Search among 8 crystals that contain phosphorus for a minimum direct gap of 1.68 eV, within 0.04 eV. Method: revPBE+D3(BJ) in GPAW, one candidate per run. Geometry relaxation was done separately, with PBEsol.

Candidates and their known mean atomic mass:

```
candidate   structure  mean atomic mass (u)
AlGa5As2P4         Cm                    54
BP           wurtzite                    21
Al4GaP5          Imm2                    33
Ga2In2AsP3       Pmm2                    67
Ga2InAsP2        P3m1                    65
ZnP4         P4_12_12                    38
Ga5InAs2P4         Cm                    61
Ga3As2P          Imm2                    65
```

Earlier results for crystals that contain phosphorus show that those with a higher mean atomic mass mostly have a smaller minimum direct gap. This guides the choice of candidates. The first candidate is BP, with a minimum direct gap of 2.82 eV. A candidate with a higher mean atomic mass should bring the value down. The next one is AlGa5As2P4, whose mean atomic mass is 54 u, and it gives 1.51 eV. The value is too low. ZnP4, with a lower mean atomic mass of 38 u, comes next and gives 0.88 eV. Against the rule of thumb, ZnP4 lies further from the target. So mean atomic mass does not decide alone. The search goes on. We are below the target, and a crystal with a lower mean atomic mass comes next: Al4GaP5, at 33 u. Its result is 1.69 eV. This is the crystal that was sought. The search ends.